Target for WMoSe2S2 (P-6m2): a mean nearest-neighbour distance of 2.4630 Å, within 0.0007 Å. I vary the biaxial strain in the (0001) plane and calculate each setting with r2SCAN+D3(BJ) in the unnamed code. I can only run the calculations at -1, -0.5, 0, +0.5 and +1 %.

Run 1, at 0 %, gives 2.4661 Å. Stretching a crystal usually moves its atoms apart. With the current value too high, that points me to −1 %, and the run there gives 2.4592 Å. A straight line through the last two runs reaches the target at about −0.45 %. The nearest available setting is −0.5 %, which gives 2.4625 Å. Close enough to 2.4630 Å. I stop the search after three runs.